For HfPtSe4 (single layer), the share of Se replaced by S is varied until the lattice parameter b is within 0.020 Å of 11.921 Å. The runs use PBEsol in GPAW. The available settings are limited to 0, 12.5, 62.5, 87.5 and 100 %.

Starting at 62.5 %, the result is 12.020 Å.

This is above the target, and one run does not show which direction lowers it, so a second run is made at 87.5 %. It gives 11.913 Å. With 11.913 Å at 87.5 %, the target is reached. In total, two runs were needed.